# Adjusting the biaxial strain in the (001) plane to set the volume per atom of ZnCdSe2 (P-4m2)

For ZnCdSe2 (P-4m2), we search for the biaxial strain in the (001) plane that brings the volume per atom to 25.1 Å³ within 0.1 Å³. Each run is a Stillinger-Weber calculation in LAMMPS. Only the settings 0, +1, +2 and +3 % can be computed, and the search is restricted to these values.

The search begins at +2 %, with a result of 25.6 Å³.

The result so far is too high, and stretching a crystal usually gives it more volume. On that basis the search continues with 0 %, which returns 25.1 Å³. That is close enough to the target of 25.1 Å³, and the search stops after two runs.